**Crystals that contain bismuth: selection of a crystal with a given minimum direct gap**

A crystal with a minimum direct gap of 1.2 eV, within a tolerance of 0.1 eV, is sought among 10 crystals that contain bismuth. Calculations are performed one crystal at a time, with SCAN in GPAW. The crystal structures used here had previously been relaxed with PBEsol.

Known values of the mean atomic mass for all candidates are given in the following table.

```
candidate    structure  mean atomic mass (u)
AgBiSe2           R-3m                118.70
Cs2AgBiIBr5       I4mm                110.91
LaAl2BiO6          R32                 49.78
Cs2AgBiCl6       Fm-3m                 79.54
SrBi2O6          P-31m                 66.84
NaLiBi2O6           R3                 54.39
Ba2TaBiO6          R-3                 76.06
Sc2InBiO6           Cm                 50.97
NaBiF6             R-3                 43.24
LiBiO3             R3c                 52.78
```

The choice of candidates is guided by earlier results for crystals that contain bismuth, in which a higher mean atomic mass mostly goes with a smaller minimum direct gap.

NaLiBi2O6 was calculated first and yielded 0.9 eV. As the last result is too low, LaAl2BiO6, with a lower mean atomic mass (49.78 u), was calculated next and gave 3.0 eV. A linear estimate from the last two points places the target near a mean atomic mass of 53.73 u. The closest remaining candidate is LiBiO3, at 52.78 u, which yielded 1.2 eV. The target of 1.2 eV is thereby met within the tolerance, and this crystal is identified as the one sought.